Biaxial strain in the (0001) plane required for a given minimum direct gap in Sn2SeS3 (R-3m)

Calculations with LDA in PySCF 2.15.1 locate the biaxial strain in the (0001) plane that brings the minimum direct gap of Sn2SeS3 (R-3m) to 0.62 eV, within 0.01 eV. All structures are those obtained by prior relaxation with r2SCAN. The runs are restricted to -2.4, -1.2, 0, +1.2 and +2.4 %.

At 0 % the result is 0.65 eV. This is too high, and the direction is not yet known, so a second run is made at −1.2 %, giving 0.67 eV.

Reversing direction, the next run at +1.2 % yields 0.62 eV. This is within the tolerance of the target, and the search ends.